**A band gap to order: picking from crystals that contain sulfur**

Which of 12 crystals that contain sulfur has a band gap of 3.802 eV, within 0.100 eV? To find out, the band gap is calculated with HSE06 in VASP, one candidate at a time. The structures themselves come from an earlier relaxation with PBEsol. We already have the mean atomic mass of each crystal, as listed here.

| candidate | structure | mean atomic mass (u) |
|---|---|---|
| Cs4SnS4 | P-43m | 87 |
| P2S5 | Fdd2 | 32 |
| BaLa3As3S | P-6m2 | 101 |
| NaHS | Pmc2_1 | 19 |
| Zn4Te2SeS | Amm2 | 78 |
| CdHgS2 | R3m | 94 |
| CdS | P3m1 | 72 |
| Mg4Te2SeS | P-42m | 58 |
| MgSO4 | I-4 | 20 |
| Cu2B2Te3S | C2 | 70 |
| Mg5SeS4 | R3m | 33 |
| HfP2S6 | Fdd2 | 48 |

Earlier results for crystals that contain sulfur show that those with a higher mean atomic mass mostly have a smaller band gap. This guides the choice of the next candidate.

First up is MgSO4, which gives 7.431 eV.

Since the result is too high, the search turns to Zn4Te2SeS, whose mean atomic mass is higher at 78 u. Its result is 1.920 eV.

A linear estimate from the last two results points to a mean atomic mass near 58 u. The closest remaining candidate is Mg4Te2SeS, with 58 u, and its result is 2.628 eV.

The result is too low. Aiming higher, we pick a candidate with a lower mean atomic mass, namely Mg5SeS4 with 33 u, and obtain 3.759 eV.

This crystal meets the target, and the search stops here.